A search among crystals that contain aluminium for a chosen minimum direct gap

I sought, among 10 crystals that contain aluminium, a crystal with a minimum direct gap of 1.3 eV within 0.1 eV. The minimum direct gap was computed with r2SCAN in the unnamed plane-wave code, one candidate at a time.

Earlier calculations provide the volume per atom of every candidate, and I collect them here.

| candidate | volume per atom (Å³) |
|---|---|
| YSc3AlN5 (R3m) | 11.4 |
| Sc3AlN4 (Pm) | 12.6 |
| Al6SbAs4P (P3m1) | 23.5 |
| ScAlN2 (Pmmn) | 9.9 |
| AlBAs2 (Cm) | 18.0 |
| Sr4NbAlO8 (C2/m) | 13.7 |
| AlInO3 (R-3c) | 9.9 |
| AlGa4As5 (R3m) | 22.8 |
| AlGaInSb3 (P3m1) | 31.1 |
| Ba2Al3InO8 (P3) | 15.9 |

For crystals that contain aluminium, previous results indicate that the minimum direct gap is mostly smaller when the volume per atom is larger. This tells me which candidate to take next.

I began with Ba2Al3InO8, for which the minimum direct gap comes out as 3.6 eV. Since the value exceeds the target, the next candidate should have a larger volume per atom. I chose AlGaInSb3 (31.1 Å³) and obtained 0.2 eV. The result is below the target. Moving to a smaller volume per atom, I took Al6SbAs4P, at 23.5 Å³, which gives 1.0 eV. A straight line through the last two results puts the target at a volume per atom of about 20.6 Å³. Of the remaining candidates, AlGa4As5 comes nearest, at 22.8 Å³, and it gives 1.1 eV. This is too low, so I turned to a crystal with a smaller volume per atom: AlBAs2, whose volume per atom is 18.0 Å³. It gives 1.2 eV. The search is over: this is the crystal that meets the target of 1.3 eV.